We search 11 crystals of space group P3m1 for one with a minimum direct gap of 1.19 eV, within 0.05 eV. Each candidate is calculated in turn with r2SCAN+rVV10 in the unnamed plane-wave code.

The table below lists the mean nearest-neighbour distance of each candidate, taken from earlier calculations.

\begin{tabular}{lr}
\hline
candidate & mean nearest-neighbour distance (Å) \\
\hline
In4Se3S & 2.6134 \\
Zn5CdO6 & 1.9744 \\
SiC2 & 1.7182 \\
InGeBi3Te7 & 3.0215 \\
Sb2TeSe & 2.9420 \\
MgZn5Te3Se3 & 2.5183 \\
Ga2GeSb2S7 & 2.5539 \\
GeBiSb3Se7 & 2.8215 \\
HfSi5C6 & 1.9087 \\
Ga5InN6 & 1.9527 \\
WMo3Te6Se2 & 2.6619 \\
\hline
\end{tabular}

The choice is guided by a trend seen in earlier results for crystals of space group P3m1: a larger mean nearest-neighbour distance mostly means a smaller minimum direct gap.

For SiC2, the first candidate, the minimum direct gap is 3.21 eV. Since the value is too high, we move to GeBiSb3Se7, which has a larger mean nearest-neighbour distance (2.8215 Å). The result is 0.32 eV. From the last two results, a linear estimate suggests a mean nearest-neighbour distance of about 2.4894 Å. We take MgZn5Te3Se3, the nearest remaining crystal at 2.5183 Å, and get 1.16 eV. This crystal is the one we were looking for.